### A target band gap among crystals of space group Pmm2 that contain oxygen

Using HSE06@PBE in GPAW, we calculate the band gap of 11 crystals of space group Pmm2 that contain oxygen one at a time until one comes to 3.123 eV, within 0.100 eV. Structural relaxation was carried out earlier with PBE+D3(BJ) and not repeated for these calculations. The table below gives the known mean atomic mass of each candidate.

| candidate | mean atomic mass (u) |
|---|---|
| MgSn5O6 | 59.49 |
| ZrSiGe2O8 | 32.71 |
| In2BrClO2 | 62.83 |
| ZrHfTeO3 | 74.22 |
| Zr2SiGeO8 | 34.26 |
| ZrHfGe2O8 | 45.25 |
| ZnCd2SnO4 | 59.11 |
| BNO2 | 14.20 |
| Sn3PbO4 | 78.42 |
| ZrGe2SnO8 | 40.27 |
| MgSnO2 | 43.75 |

The choice is guided by what earlier results show for crystals of space group Pmm2 that contain oxygen, namely that a higher mean atomic mass mostly comes with a smaller band gap.

1. We calculate ZnCd2SnO4 first and obtain 1.380 eV.
2. Too low. The next candidate, ZrSiGe2O8, has a lower mean atomic mass (32.71 u) and gives 4.100 eV.
3. A linear estimate based on the last two results suggests a mean atomic mass of about 42.19 u. We therefore calculate MgSnO2, whose mean atomic mass of 43.75 u is the nearest remaining, and find 1.998 eV.
4. A straight line through the last two results puts the target at a mean atomic mass of about 37.84 u. Of the candidates left, ZrGe2SnO8 comes nearest (40.27 u), and it gives 2.268 eV.
5. Since this falls short, we choose a candidate with a lower mean atomic mass, namely Zr2SiGeO8 (34.26 u). Its result is 3.113 eV.

That matches 3.123 eV within the tolerance, so this crystal is the one sought, found after five runs.